At which pressure would the density of GaInP2 (R3m) come to 4.347 g/cm³, within 0.004 g/cm³? This was determined by MACE-MPA-0 calculations in MACE. The set of settings at which runs could be made was restricted to 0, 0.5, 1 and 1.5 GPa.

At 0 GPa, the first run gave 4.285 g/cm³.
The current value was too low, and pressure raises the density. Accordingly, 1 GPa was chosen as the next setting. Its run gave 4.345 g/cm³.
With the result within the tolerance around the target of 4.347 g/cm³, the search was complete after two runs.